Setting the mean nearest-neighbour distance of Hf5SiN8 (R-3m) through the pressure

The aim here is to find the pressure that gives Hf5SiN8 (R-3m) a mean nearest-neighbour distance of 2.0283 Å within 0.0020 Å. All calculations were done with PBEsol in VASP. Only 0, 5, 10 and 15 GPa can be used as settings.

At 5 GPa, the first calculation yields 2.0127 Å.
I found the value to be too low. As pressure usually brings the atoms closer together, the next setting to try was 0 GPa, and it gave 2.0276 Å.
This is within the tolerance of the target, so I stopped the search here.